**Crystals that contain barium: looking for a given mean nearest-neighbour distance**

Using PBEsol in VASP 6.6.1, we calculate the mean nearest-neighbour distance of candidates from a set of 10 crystals that contain barium, one at a time, until one lies within 0.0500 Å of 2.0401 Å. Before starting, here is the mean atomic mass of every candidate, taken as known.

| candidate | structure | mean atomic mass (u) |
|---|---|---|
| BaPd2As2 | I4/mmm | 100.0 |
| BaHfTi2O6 | P4/mmm | 50.8 |
| BaSrHf2Pd4Bi4 | R3m | 153.6 |
| Ba4Zr3TiO12 | Im-3m | 53.1 |
| BaLa2Zr | P-6m2 | 126.6 |
| BaCdPb2 | Amm2 | 166.0 |
| Ba5As3H | P6_3/mcm | 101.4 |
| Ba2HfTe4 | I4/mmm | 137.7 |
| Ba2NbSbSe6 | P-3m1 | 96.3 |
| BaHfAl2O6 | I-42m | 46.6 |

Earlier results for crystals that contain barium show that those with a higher mean atomic mass mostly have a larger mean nearest-neighbour distance. We use this to guide the choice.

The search begins with BaPd2As2. Its mean nearest-neighbour distance is 2.7270 Å. The value is above the target, so we go to a lower mean atomic mass. BaHfAl2O6, with 46.6 u, gives 2.0157 Å. Its value is close enough to 2.0401 Å, which makes it the crystal we wanted. The search took two runs.